Finding the biaxial strain in the (11-20) plane that gives Ir (hcp) a wanted volume per atom

For Ir (hcp) I look for the biaxial strain in the (11-20) plane that brings the volume per atom to 14.66 Å³ within 0.04 Å³. The runs are MEAM calculations done in LAMMPS. For this question I am restricted to runs at 0, +1.2, +2.4 and +3.6 %.

At +3.6 % the result is 14.94 Å³. So far the result is too high. It is known that stretching a crystal usually gives it more volume. This points me to +2.4 %, and that run gives 14.67 Å³. With this value inside the tolerance, the search is complete after two runs.